We have 11 point defects in crystals that contain germanium, and we want to find one with a defect formation energy of 1.89 eV, within 0.10 eV. The defect formation energy is calculated with LDA in CP2K, one candidate at a time.

The table below lists the maximum shift of a host atom of each candidate, known from earlier calculations.

| candidate | crystal structure | defect | max. shift of a host atom (Å) |
|---|---|---|---|
| Si7Ge3 | C2 | Ge vacancy (site 2 of 2), cell of 39 atoms | 0.515 |
| Si2GeSn | Pmm2 | Si-on-Ge antisite, cell of 32 atoms | 0.032 |
| Mg6SiGe2 | Immm | Si interstitial, cell of 37 atoms | 0.348 |
| Ge2SnSe2S | P3m1 | Sn-on-Ge antisite (next to 3 S and 3 Se), cell of 24 atoms | 0.102 |
| GeBiSb3Te7 | P3m1 | Sb-on-Te antisite (site 7 of 7), cell of 36 atoms | 0.114 |
| Mg4SiGe | P4/mmm | Ge-on-Si antisite, cell of 24 atoms | 0.000 |
| Si2Ge | P3m1 | Si vacancy (site 3 of 8), cell of 35 atoms | 0.371 |
| Si3Ge | P3m1 | Si vacancy (next to 3 Ge and 1 Si), cell of 35 atoms | 0.221 |
| Ge2Sn | P-3m1 | Sn vacancy, cell of 23 atoms | 0.474 |
| GeSn2Se5S | Cm | Se-on-Ge antisite, cell of 36 atoms | 0.105 |
| GeSb2Te2Se2 | R3m | Te vacancy (next to 3 Ge and 3 Sb), cell of 27 atoms | 0.193 |

Among point defects in crystals that contain germanium, a larger maximum shift of a host atom mostly goes together with a higher defect formation energy, as earlier results show. This gives us a useful hint for choosing the next candidate.

1. To begin, we calculate the Ge-on-Si antisite in Mg4SiGe and obtain a defect formation energy of -0.49 eV.
2. Too low. So the next pick has a larger maximum shift of a host atom. The Si interstitial in Mg6SiGe2, with 0.348 Å, gives 2.61 eV.
3. Joining the last two results with a straight line points to a maximum shift of a host atom near 0.267 Å. We choose the Si vacancy in Si3Ge, whose maximum shift of a host atom of 0.221 Å is closest, and get 2.60 eV.
4. Since the value exceeds the target, the next candidate should have a smaller maximum shift of a host atom. The calculation for the Sb-on-Te antisite in GeBiSb3Te7, whose maximum shift of a host atom is 0.114 Å, gives 0.52 eV.
5. From a straight line through the two most recent results, we aim for a maximum shift of a host atom of about 0.184 Å. The nearest candidate left is the Te vacancy in GeSb2Te2Se2, at 0.193 Å, and the calculation gives 1.65 eV.

Here the search stops without a result. If we follow the rule that guided it and look at the values gathered so far, the maximum shift of a host atom we are after should be between 0.193 Å and 0.221 Å. No untried candidate sits inside those bounds. Of all the crystals we computed in five runs, the Te vacancy in GeSb2Te2Se2 came closest, with a value of 1.65 eV.